Question: at what biaxial strain in the (0001) plane is the density of SiGe (P3m1) equal to 3.805 g/cm³, within 0.010 g/cm³? Method: PBEsol calculations with GPAW. The choice is limited to 0, +1.5, +3 and +4.5 %, the only settings at which runs can be made.

The search begins at 0 %, which gives 3.902 g/cm³. The current value is too high. Since stretching a crystal usually lowers its density, we choose +3 %, and the result is 3.719 g/cm³. Draw a straight line through the last two results: it hits the target near +1.6 %. The nearest setting we can use is +1.5 %, and it gives 3.808 g/cm³. That is close enough to 3.805 g/cm³, so we stop.